Using r2SCAN in VASP 6.6.1, I searched for the share of Sn replaced by Si at which Sn4Se7S (C2) has a band gap of 1.98 eV, to within 0.02 eV. The available runs cover 0, 25, 50, 75 and 100 % and nothing in between.

At 0 % the result is 1.75 eV. My first run used a setting at one end of the available range, and the value came out too low. That left only the settings on one side. I ran 25 % next, and it gave 1.97 eV. That is close enough, so no further runs were needed.